Biaxial strain in the (001) plane as a control on the strain normal to the plane of C4S3Cl4 (P-1)

We ask at which biaxial strain in the (001) plane the strain normal to the plane of C4S3Cl4 (P-1) reaches 0.37 %, within 0.07 %, and answer this with HSE06+D3 calculations in VASP. No settings other than -1.5, -0.75, +0.75 and +1.5 % were considered in the runs.

Starting at +0.75 %, the result is -0.37 %. The current value is too low, and the physics offers a clear guide here: a crystal that is stretched in a plane usually gets thinner across it. Following this, the search turns to -0.75 %, where the value is 0.41 %. This meets the target of 0.37 % within the tolerance, which concludes the search after two runs.